We want the strain along [100] under uniaxial stress at which LaAsTe3 (P2_1/m) has a volume per atom of 31.5 Å³. A deviation of up to 0.1 Å³ is acceptable. The calculations use PBE in VASP. Runs are available only at -1.5, 0, +1.5 and +3 %.

First run: at 0 %, the result is 31.2 Å³. At this point the value is too low. A known fact helps here: stretching a crystal usually gives it more volume. It points the search toward +3 %. The value for +3 % is 31.8 Å³.

A straight line through the last two runs reaches the target at about +1.5 %. The nearest available setting is +1.5 %. It gives 31.5 Å³. The target was 31.5 Å³. This result lies within the tolerance, so we stop after three runs.

All runs so far are collected below in the order in which they were carried out.

\begin{tabular}{lr}
\hline
strain (\%) & volume per atom (Å³) \\
\hline
0 & 31.2 \\
3 & 31.8 \\
1.5 & 31.5 \\
\hline
\end{tabular}